The Fermi velocity of ZnCu2 (I4/mmm) depends on the biaxial strain in the (001) plane. The aim is a value of 10.86 ×10⁵ m/s, within 0.04 ×10⁵ m/s. The runs use PBE in SIESTA 5.4.2. Calculations are available only at -1, 0, +1 and +2 %.

At 0 %, the first run gives 11.13 ×10⁵ m/s. This is above the target. A second point is needed to see the trend. At +1 % the value is 11.41 ×10⁵ m/s. A straight line through the last two runs reaches the target at about -1.0 %. The nearest available setting is -1 %. It gives 10.87 ×10⁵ m/s. This is within the tolerance. The search ends here.